The search covers 12 crystals that contain magnesium, and ends when a candidate with a formation energy of -0.387 eV/atom, within 0.050 eV/atom, is found. Each PBEsol calculation is done in SIESTA. Previously calculated values of the mean nearest-neighbour distance are as follows for each candidate.

```
candidate   structure  mean nearest-neighbour distance (Å)
MgZnCd2O4          Pm                               2.0272
MgCd3Te4           Cm                               2.7928
MgZnF4           Cmmm                               2.0136
MgZn2Te3         P3m1                               2.6758
Sr3Mg3N4         P2/m                               2.1977
NaMgP          P6_3mc                               2.6540
MgZn5Se6         P3m1                               2.4698
MgHg3O4          Cmmm                               2.2380
MgPtO2           R-3m                               1.9467
MgIn3      Cu3Au type                               3.2384
Mg2GaAgS4      Pmn2_1                               2.3631
Li2MgPb       Heusler                               2.9323
```

For crystals that contain magnesium, previous results suggest that the formation energy is mostly higher when the mean nearest-neighbour distance is larger, and the candidates are chosen with this in mind.

First, Sr3Mg3N4 is calculated: -0.836 eV/atom. The result falls short of the target, so a crystal with a larger mean nearest-neighbour distance is needed. MgZn5Se6, with 2.4698 Å, gives -0.695 eV/atom. A straight line through the last two results puts the target at a mean nearest-neighbour distance of about 3.0642 Å. Of the candidates left, Li2MgPb comes nearest (2.9323 Å), and it gives -0.299 eV/atom. On a linear estimate, the target corresponds to a mean nearest-neighbour distance near 2.8295 Å. Among the remaining crystals MgCd3Te4 is closest, at 2.7928 Å, and its result is -0.391 eV/atom. This crystal is therefore the one that was looked for, and no further candidates need checking.